To find the shear strain between [110] and [001] that brings the mean nearest-neighbour distance of GaAs (zinc blende) to 2.4351 Å (within 0.0005 Å), a series of LDA calculations was run in GPAW. Only the following settings can be checked: 0, +0.75, +1.5 and +2.25 %.

Run 1 was made at 0 % and gave 2.4386 Å. Too high at the extreme setting means every candidate left lies on one side of it. The next run uses +1.5 % and returns 2.4315 Å.

Drawing a straight line through the last two results puts the target near +0.74 %. At +0.75 %, the nearest setting available, the result is 2.4351 Å. The result meets the target (2.4351 Å) within tolerance. Search complete.